Question: at what biaxial strain in the (0001) plane does the density of Ti2CN (R-3m) reach 5.22 g/cm³, within 0.01 g/cm³? I answered this with GFN1-xTB calculations in tblite. Only 0, +0.75, +1.5 and +2.25 % can be run, and nothing in between.

The initial calculation at 0 % gives 5.31 g/cm³. The last value is too high, and stretching a crystal usually lowers its density. The next setting is therefore +0.75 %, with a result of 5.26 g/cm³.

From a linear estimate the target lies at about +1.35 %, so next is +1.5 %, the closest available. It gives 5.22 g/cm³. This meets the target within the tolerance. Total: three runs.

For reference, here are the runs in the sequence they were done.

| strain (%) | density (g/cm³) |
|---|---|
| 0 | 5.31 |
| 0.75 | 5.26 |
| 1.5 | 5.22 |